Target: volume per atom of Li3Co2NiO6 (C2/m) equal to 8.29 Å³, within 0.02 Å³. The biaxial strain in the (001) plane needed is found from PET-OMat-S calculations in UPET 0.3.1. Runs are possible only at the following settings: -1.6, -0.8, 0, +0.8 and +1.6 %.

At 0 %, 8.36 Å³ is obtained. The value so far is too high. Since stretching a crystal usually gives it more volume, the next setting was taken on the side this indicates: -0.8 %, which gave 8.29 Å³. This meets the target of 8.29 Å³ within the tolerance. No further runs were made.